The task is to find the biaxial strain in the (001) plane that brings the mean nearest-neighbour distance of Ge (diamond) to 2.438 Å, within 0.001 Å. Calculations with Tersoff in LAMMPS answer it. We restrict the search to -1, -0.5, 0, +0.5 and +1 %, since the setup allows runs at these settings only.

We start at 0 % and get 2.449 Å. The result so far is too high. Since stretching a crystal usually moves its atoms apart, the search moves to -0.5 %, which gives 2.444 Å. A linear estimate from the last two runs puts the target near -1.10 %. We run the nearest available setting, -1 %, and get 2.438 Å. That meets the tolerance, and the search for 2.438 Å ends here.